This section follows a search for the strain along [0001] under uniaxial stress that brings the density of HfWN2 (P-6m2) to 14.83 g/cm³, with a tolerance of 0.02 g/cm³, based on PBEsol runs in VASP. Runs are available at -1.2, 0, +1.2 and +2.4 % and at no other settings, which means the setting in question can only be one of these.

The first run, at 0 %, gives 15.05 g/cm³. It is known that stretching a crystal usually lowers its density. With the current value too high, this pointed the search toward +2.4 %, and the run there gave 14.83 g/cm³. Since the value is within the tolerance, the search ends at this run, having used two runs in total.